## Search among crystals that contain platinum for a target density of states near the Fermi level

Which of 11 crystals that contain platinum has a density of states near the Fermi level of 0.846 states/eV per atom, within 0.040 states/eV per atom? Candidates are run in turn with PBEsol in Quantum ESPRESSO.

For each candidate, the volume per atom from earlier calculations is as follows.

| candidate | volume per atom (Å³) |
|---|---|
| Hg2Pt (P4/mmm) | 21.73 |
| FeCoPt2 (I-4m2) | 13.17 |
| MnPtGe (P4_2/mmc) | 17.21 |
| AgPt3 (Cmmm) | 15.26 |
| MnNi3Pt4 (P4mm) | 13.10 |
| La2VPtO6 (P4/mmm) | 12.35 |
| TaGaPt2 (Heusler) | 15.75 |
| FePt (P4/mmm) | 13.39 |
| InPtSn (half-Heusler) | 21.92 |
| AuPt3 (C2/c) | 15.43 |
| PtIrMo6 (Pm-3) | 15.12 |

The choice of candidates follows a trend seen earlier for crystals that contain platinum. Where the volume per atom is larger, the density of states near the Fermi level is mostly lower.

1. The search begins with MnPtGe, for which the result is 0.484 states/eV per atom.
2. Since the result is below target, FePt is chosen for its smaller volume per atom of 13.39 Å³. It gives 0.638 states/eV per atom.
3. The result is too low. MnNi3Pt4, with a smaller volume per atom (13.10 Å³), follows and gives 1.414 states/eV per atom.
4. This is too high, so a crystal with a larger volume per atom is next: FeCoPt2, with 13.17 Å³. It gives 0.866 states/eV per atom.

The search ends here with this crystal. Total: four runs.